The question addressed is at which pressure the static permittivity of YAgO2 (P6_3/mmc) reaches 9.08, within 0.04. This is answered by r2SCAN calculations in the unnamed code. The choice of setting is confined to 0, 4, 8, 12 and 16 GPa, as runs cannot be performed anywhere else.

A first run was made at 8 GPa, giving 9.25. As the value is too high and the direction could not yet be judged, a second run was carried out at 16 GPa. A value of 9.01 was obtained. According to a straight line through the last two points, the target lies at about 13.7 GPa. A run at the nearest setting, 12 GPa, yielded 9.10. The tolerance is met, so the search is ended here.